### Target uniaxial stress of TiO2 (I4_1/amd): search over the strain along [110] under uniaxial stress

The aim is to find the strain along [110] under uniaxial stress at which the uniaxial stress of TiO2 (I4_1/amd) reaches -3.102 GPa within 0.300 GPa. Each run uses PBEsol in VASP 6.6.1. Only the settings -2, -1, +1 and +2 % are available for calculation.

Starting at +1 %, the result is 1.684 GPa. The last result was too high. The relevant physical fact is that more stretching needs more tensile stress. Accordingly, -2 % was chosen next. This run gave -3.298 GPa. The target is met within the tolerance. The search ends with this run.